This brief records a search among 12 crystals that contain cadmium for a transverse speed of sound of 2.83 km/s (tolerance 0.04 km/s). Each candidate is calculated in turn with LAMMPS 22 Jul 2025 at the Stillinger-Weber level. The mean nearest-neighbour distance of each candidate is known from earlier calculations and is listed below.

| candidate | mean nearest-neighbour distance (Å) |
|---|---|
| Zn2CdTeSe2 (P3m1) | 2.529 |
| CdHg2Te2S (P3m1) | 2.660 |
| HgCdSe2 (P3m1) | 2.623 |
| Cd6TeSe4S (P3m1) | 2.611 |
| Zn4CdS5 (R3m) | 2.350 |
| HgCdSe2 (P6_3mc) | 2.623 |
| Zn2Cd2Te2SeS (Amm2) | 2.524 |
| Zn2CdTe2Se (I-4m2) | 2.597 |
| Cd6SeS5 (P31m) | 2.533 |
| Cd4TeSe3 (Pmm2) | 2.644 |
| ZnCd2S3 (P3m1) | 2.426 |
| ZnCd3S4 (P-43m) | 2.439 |

Among crystals that contain cadmium, a larger mean nearest-neighbour distance has in earlier results mostly gone together with a lower transverse speed of sound. The search makes use of this tendency. The first candidate is CdHg2Te2S, with a transverse speed of sound of 1.60 km/s. Being too low, the last result points to a smaller mean nearest-neighbour distance. ZnCd2S3, with 2.426 Å, is calculated next and gives 2.94 km/s. From the last two results, a straight line indicates a mean nearest-neighbour distance of roughly 2.445 Å. ZnCd3S4, whose mean nearest-neighbour distance of 2.439 Å is nearest among those left, gives 2.87 km/s. With this result inside the tolerance, the crystal is identified and the search stops.